We determine the share of In replaced by Al at which the entropy at 298 K of InAs (zinc blende) reaches 38.8 J/(K·mol of atoms) within 0.6 J/(K·mol of atoms), using PBEsol calculations in Quantum ESPRESSO. Calculations are available only at the following settings: 0, 25, 50, 75 and 100 %.

The first setting, 75 %, yields 30.4 J/(K·mol of atoms). Since the value is too low and its dependence on the setting is unknown, a second point at 25 % is calculated: 36.2 J/(K·mol of atoms).

Taking the last two results as linear gives about 3 % for the target. The nearest available setting is 0 %, with 39.1 J/(K·mol of atoms). This agrees with the target within the tolerance. The search ends after three runs.